Search among crystals of space group Cm for a target minimum direct gap

Which of 12 crystals of space group Cm has a minimum direct gap of 1.83 eV, within 0.06 eV? To answer this, GLLB-SC calculations in GPAW were run for one candidate at a time. Structure relaxation had been done earlier with r2SCAN+D3(BJ). Known values of the mean atomic mass for the candidates were as follows.

| candidate | mean atomic mass (u) |
|---|---|
| Bi3SbTe3Se3 | 137 |
| Mo4Te2SeS5 | 73 |
| Ga8Se5S3 | 66 |
| PtSn3Se2S6 | 75 |
| Pt2Sn2SeS7 | 78 |
| In2SeS | 85 |
| Ga2TeSe | 87 |
| Ga3In3Se4S2 | 78 |
| WMo3Se2S6 | 68 |
| Bi3SbTe5S | 142 |
| WMoSe4 | 99 |
| BiSb3Se6 | 105 |

For crystals of space group Cm, earlier results indicated that the minimum direct gap was mostly smaller when the mean atomic mass was higher. Candidates were picked on that basis.

For BiSb3Se6, the first candidate, the result was 0.45 eV.

Since the value fell short of the target, Ga8Se5S3 was chosen for its lower mean atomic mass of 66 u. Its result was 2.12 eV.

A linear estimate from the last two results placed the target near a mean atomic mass of 73 u. The closest candidate left was Mo4Te2SeS5, at 73 u, which gave 1.43 eV.

The last two results, joined by a straight line, pointed to a mean atomic mass of about 69 u. Among the remaining crystals, WMo3Se2S6 was closest at 68 u, giving 1.80 eV.

This was the crystal sought, and the search for 1.83 eV ended after four runs.